**Biaxial strain in the (0001) plane needed to reach a target strain normal to the plane in W4Se5S3 (P3m1)**

Using PBE+D3(BJ) in VASP, we determine at which biaxial strain in the (0001) plane the strain normal to the plane of W4Se5S3 (P3m1) comes to −0.3 %, within 0.1 %. For this question, results exist at -2, -1, +1 and +2 % only.

The search starts at −1 %, and the value there is 0.4 %. The value so far is too high. Since a crystal that is stretched in a plane usually gets thinner across it, the next setting to try is +1 %, which gives −0.4 %. This is close enough to −0.3 % to stop, after two runs in total.